For ZrHf3 (Pmm2), we look for the pressure that gives a lattice parameter a of 3.1176 Å, to within 0.0009 Å. Each run is an LDA calculation in SIESTA. The choice is restricted to 0, 0.5, 1 and 2 GPa, since these are the only settings at which a run can be made.

The search opens with a run at 0 GPa, which gives 3.1239 Å. So far the value is too high. Physics gives a clear hint here: pressure usually shortens the lattice parameters. Following that hint, we move to 1 GPa and obtain 3.1150 Å.

The last two points, joined by a straight line, reach the target at about 0.71 GPa. At 0.5 GPa, the nearest setting, the result is 3.1194 Å. The target of 3.1176 Å lies between the results for 0.5 GPa and 1 GPa, two neighbouring settings, but neither result is within the tolerance. The closer of the two is 0.5 GPa, with 3.1194 Å. A straight line between the two results reaches the target at about 0.70 GPa.